We're searching for the biaxial strain in the (0001) plane that gives Mg2AsCl (P3m1) an in-plane stress of 2.269 GPa, plus or minus 0.300 GPa, by running MACE-MPA-0+D3(BJ) in MACE at several settings. The set of possible runs is limited to -2.4, -1.2, +1.2 and +2.4 %.

So first we try −1.2 %. That gives −1.321 GPa. The value so far is too low. We know that more stretching needs more tensile stress, so the next setting should lie on the side that corrects this. That points to +1.2 %, which gives 1.208 GPa. Using a straight line through the two latest runs, we'd expect the target at about +2.2 %. We run the nearest setting, +2.4 %, and get 2.288 GPa. That is within the tolerance, so the search ends here, after three runs.